For MgBe2As2 (P-3m1), the task is to find the thickness of a film with (11-20) faces at which the minimum direct gap comes to 2.488 eV, give or take 0.060 eV. The runs were done with HSE06@PBE in GPAW 26.7.0. For the crystal structures, a relaxation with another method, r2SCAN, was done first. One thing to be aware of is that the setting cannot be varied freely. Runs are possible at 3.8, 7.5, 11.3 and 15.1 Å and at no other values.

A first run at 11.3 Å gives 1.460 eV. That lies below the target, and from one run there is no way to know the right direction. So I checked 15.1 Å, and it gives 1.248 eV. That was the wrong direction. On the other side, at 7.5 Å, the value is 1.728 eV. Still not there, although the change went the right way. The next setting is 3.8 Å, further on, and it gives 2.465 eV. That is within the tolerance, so the search stops here.

The table below collects all of these runs, in the sequence in which they were carried out.

```
thickness (Å)  minimum direct gap (eV)
11.3                             1.460
15.1                             1.248
7.5                              1.728
3.8                              2.465
```